# Tuning the density of VRh3 (Cu3Au type) through the strain along [001] under uniaxial stress

To find the strain along [001] under uniaxial stress at which VRh3 (Cu3Au type) attains a density of 11.130 g/cm³, within 0.007 g/cm³, we performed a series of PBEsol calculations with GPAW. Since runs are possible only at 0, +0.8, +1.6 and +2.4 %, the answer is restricted to these values.

An initial calculation at 0 % yields 11.189 g/cm³.
It is known that stretching a crystal usually lowers its density. As the current result was too high, this pointed to +1.6 % as the next setting, and the run there gave 11.115 g/cm³.
Because the values at 0 % and +1.6 % lie on either side of the target, the following run was placed at +0.8 %, in between, and gives 11.152 g/cm³.
No available setting reached the target of 11.130 g/cm³ within the tolerance. Although it lies between the results for the adjacent settings +0.8 % and +1.6 %, both miss it, with +1.6 % coming closest at 11.115 g/cm³. A straight line between the two results would reach the target at about +1.28 %.

For completeness, every run discussed in this section is collected in the following table, arranged in the order in which it was carried out.

```
strain (%)  density (g/cm³)
0                    11.189
1.6                  11.115
0.8                  11.152
```